### Reaching a chosen minimum direct gap in WSeS (single layer) by adjusting the biaxial strain in its plane

For WSeS (single layer), the biaxial strain in its plane giving a minimum direct gap of 1.915 eV within 0.030 eV is sought through PBE calculations in CP2K 2026.2. Runs are available at -2.4, -1.2, 0, +1.2 and +2.4 % and at no intermediate values.

We start at 0 % and obtain 1.734 eV.

This is too low, and one run does not indicate the direction, so a second run at −2.4 % follows. It gives 2.080 eV.

Next comes −1.2 %, the setting closest to the linear estimate of about −1.3 %. It gives 1.899 eV.

This value is within the tolerance, and the search stops here after three runs.

For reference, each run is given below in chronological order.

| strain (%) | minimum direct gap (eV) |
|---|---|
| 0 | 1.734 |
| −2.4 | 2.080 |
| −1.2 | 1.899 |